# Finding the biaxial strain in the (0001) plane that gives ZnSnO3 (R32) a chosen in-plane stress

My aim was to find the biaxial strain in the (0001) plane for which the in-plane stress of ZnSnO3 (R32) comes to -7.046 GPa with an accuracy of 0.700 GPa. I did this with PBEsol in VASP. The settings available to me were -2, -1, +1 and +2 %, and no others.

My first run, at +1 %, gave 3.191 GPa. The value so far was too high. Since more stretching needs more tensile stress, I moved to -2 %, which gave -6.819 GPa. Because this result is within the tolerance of the target, I did not need any further runs.